The task is to find, among 9 crystals that contain gallium, a crystal with a band gap of 2.650 eV, to within 0.100 eV. Each candidate is calculated separately with LDA in Quantum ESPRESSO. Before these calculations, each structure had been relaxed with PBEsol. The mean atomic mass is already known for every candidate. It is listed below.

```
candidate,structure,mean atomic mass (u)
Nb2GaC,P6_3/mmc,66.9
Y2GaInS6,P-6m2,55.5
Ga5As3P2,R3m,63.5
Al2GaInO6,Cm,33.5
GaCoCuRu,P4mm,73.3
YGaCu2S4,I-4,51.7
MgSc2Ga2CdO8,Pm,35.3
GaBN2,R3m,27.1
Al2GaN3,P3m1,27.6
```

In earlier results for crystals that contain gallium, crystals with a higher mean atomic mass mostly show a smaller band gap. The choice of candidate follows this trend.

1. We begin with MgSc2Ga2CdO8. Its band gap comes out as 2.424 eV.
2. That is too low, so next we pick a crystal with a lower mean atomic mass: Al2GaInO6, at 33.5 u. It gives 2.665 eV.

We are now within the tolerance, so this is the crystal the search was meant to find.